Search over biaxial strain in the (11-20) plane for a chosen in-plane stress of GeSnSe2 (R-3m)

For GeSnSe2 (R-3m), the biaxial strain in the (11-20) plane is sought at which the in-plane stress comes to -1.203 GPa (within 0.300 GPa). Calculations with PET-OMat-S in UPET were used for this. Only a fixed set of settings can be used for the runs, namely -3, -1.5, +1.5 and +3 %.

A first calculation was made at -3 %, giving -3.051 GPa. The value so far is too low. Since more stretching needs more tensile stress, the next run uses -1.5 %, which gives -1.403 GPa. The target of -1.203 GPa is thus met within tolerance, and the search stops here.